To identify, among 10 crystals of three elements, a crystal with a maximum zone-centre phonon frequency without LO shift of 289 cm⁻¹ to within 10 cm⁻¹, optB88-vdW calculations in CP2K are carried out for one candidate after another.

The mean atomic mass is already known for every candidate and is listed in the following table.

| candidate | structure | mean atomic mass (u) |
|---|---|---|
| AlCuO2 | P6_3/mmc | 31 |
| La2CdS4 | spinel | 74 |
| HfWSe4 | Cm | 113 |
| Ga2PN | P3m1 | 46 |
| Ca2AsBr | P-6m2 | 59 |
| WMo3S8 | Imm2 | 61 |
| HfTiS4 | P-3m1 | 59 |
| CaLa2Sc | P-3m1 | 91 |
| ReSnS4 | P-6m2 | 72 |
| In4BiSb3 | P-43m | 129 |

Among crystals of three elements, a higher mean atomic mass has generally gone together with a lower maximum zone-centre phonon frequency without LO shift in earlier results. The search makes use of this. The calculation for Ga2PN, the first candidate, yields 530 cm⁻¹. The next candidate, La2CdS4, has a higher mean atomic mass, namely 74 u, since the last result was too high. Its value is 295 cm⁻¹. This crystal therefore meets the requirement, and the search is complete.